## Which biaxial strain in the (111) plane gives MgO (rock salt) the density we want?

Calculations with rigid-ion Morse, run in LAMMPS, are used here to find the biaxial strain in the (111) plane that brings the density of MgO (rock salt) to 3.305 g/cm³ within 0.010 g/cm³. The calculations can only be run at a fixed set of settings: 0, +1.5, +3 and +4.5 %.

At 0 %, the starting point, the result is 3.511 g/cm³. It is well established that stretching a crystal usually lowers its density. Given that the current value is too high, +1.5 % is the natural next choice, and it yields 3.442 g/cm³. Going by a straight line through the last two runs, the target should be near +4.5 %. The nearest setting, +4.5 %, produces 3.312 g/cm³. With that, the target of 3.305 g/cm³ is met within the tolerance after three runs.